### Matching a required formation energy within a set of crystals that contain lead

This search looked for a crystal among 11 crystals that contain lead whose formation energy was -0.9843 eV/atom to within 0.0800 eV/atom. Each candidate was calculated separately with SevenNet-l3i5 in SevenNet.

For each candidate, volume per atom was available from earlier calculations and is shown here.

| candidate | structure | volume per atom (Å³) |
|---|---|---|
| ZrNb2Pb3O9 | Pmm2 | 14.40 |
| CaPb2O5 | C2/c | 16.16 |
| ZrSnPb2O6 | P4/mmm | 14.46 |
| Ni3SnPbS2 | R-3m | 17.53 |
| ScTaPb2O6 | Fm-3m | 13.81 |
| Y6SnPb | P4/mmm | 28.85 |
| BaZrHfPbO6 | Pmm2 | 15.04 |
| Ba2SrSn4PbO12 | I4/mmm | 14.33 |
| SiGeSnPbO8 | P2 | 10.94 |
| YTaPb2S6 | C2/m | 24.74 |
| TiPbSeO2 | P4/mmm | 16.72 |

Candidates were picked using a trend seen in earlier results for crystals that contain lead, where those with a larger volume per atom mostly showed a higher formation energy.

For the first candidate, ZrNb2Pb3O9, the calculated formation energy was -2.0810 eV/atom. Being too low, the value called for a crystal with a larger volume per atom. YTaPb2S6, at 24.74 Å³, was chosen and gave -1.0039 eV/atom. This crystal met the tolerance, and the search ended with it. In total, two runs were made.